# Selecting from crystals of space group P4/mmm by bulk modulus

I wanted to find which of 13 crystals of space group P4/mmm has a bulk modulus of 271.78 GPa, within 9.00 GPa, calculating the bulk modulus for one candidate at a time with PBE in VASP. The table below gives the volume per atom of each candidate, taken from earlier calculations.

```json
[
  {"candidate": "Zr4CuHg", "volume per atom (Å³)": 21.0},
  {"candidate": "InAg6Sn", "volume per atom (Å³)": 19.2},
  {"candidate": "ZrNbN2", "volume per atom (Å³)": 11.4},
  {"candidate": "Mg2TeSe", "volume per atom (Å³)": 23.9},
  {"candidate": "Al2CuRh", "volume per atom (Å³)": 13.5},
  {"candidate": "ZnNi", "volume per atom (Å³)": 12.1},
  {"candidate": "ZrHfN2", "volume per atom (Å³)": 11.9},
  {"candidate": "TaWC2", "volume per atom (Å³)": 10.9},
  {"candidate": "Mg2CdSbCl3", "volume per atom (Å³)": 25.4},
  {"candidate": "TaCo2Ru", "volume per atom (Å³)": 13.0},
  {"candidate": "InSb", "volume per atom (Å³)": 28.1},
  {"candidate": "TiTaAl5Co", "volume per atom (Å³)": 15.2},
  {"candidate": "Al5Ni2Cu3", "volume per atom (Å³)": 12.9}
]
```

For crystals of space group P4/mmm, earlier results show that a larger volume per atom mostly goes with a lower bulk modulus, and I choose the next candidate on that basis.

My first calculation was for Mg2CdSbCl3. It gave 42.95 GPa. To bring the value up, I picked ZrHfN2, with a smaller volume per atom (11.9 Å³), and got 260.18 GPa. Linear estimate: volume per atom of about 11.2 Å³. Nearest remaining candidate: ZrNbN2, 11.4 Å³. Result: 275.70 GPa. This is the crystal the search was meant to find, and no further candidates need checking.